The question addressed was which of 8 crystals of space group P3m1 would have a density of 4.22 g/cm³ with a tolerance of 0.10 g/cm³. Calculations with PBE in GPAW 26.7.0 were performed on one candidate at a time. For all candidates, the mean atomic mass was available beforehand. The values are listed below.

\begin{tabular}{lr}
\hline
candidate & mean atomic mass (u) \\
\hline
ZnHgSeS & 94.3 \\
NbGe2Pb2C & 110.8 \\
AlInP2 & 50.9 \\
CaMgZnO3 & 29.6 \\
B2SbP & 43.6 \\
AlInBiAs & 106.4 \\
Si6Ge9Sn & 58.8 \\
TiC & 29.9 \\
\hline
\end{tabular}

For crystals of space group P3m1, previous results indicated that the mean atomic mass and the density mostly rose together, those with a higher mean atomic mass having a higher density. This informed the selection.

ZnHgSeS was calculated first, and its density was found to be 6.23 g/cm³.

As the value exceeded the target, the next candidate was AlInP2, whose mean atomic mass was lower at 50.9 u. The result was 3.60 g/cm³.

A straight line through the last two results put the target at a mean atomic mass of about 61.1 u. Of the candidates left, Si6Ge9Sn came nearest, at 58.8 u, and it gave 4.21 g/cm³.

This crystal satisfied the requirement of 4.22 g/cm³, and the search closed after three runs.